Biaxial strain in the (100) plane needed for a chosen mean nearest-neighbour distance in TaNbN2 (Ama2)

The mean nearest-neighbour distance of TaNbN2 (Ama2) should come to 2.2091 Å, give or take 0.0010 Å. We vary the biaxial strain in the (100) plane and compute the mean nearest-neighbour distance with MACE-MPA-0 in MACE 0.3.16. The search is limited to -1.6, -0.8, 0, +0.8 and +1.6 %. Runs at other settings are not possible.

The first run, at -0.8 %, gives 2.2137 Å. Because stretching a crystal usually moves its atoms apart, a result that is too high calls for a move toward -1.6 %. That run gives 2.2086 Å. This lies within the tolerance of the target. The search took two runs. Exactly 2.2091 Å would need about -1.522 %, by interpolation between runs.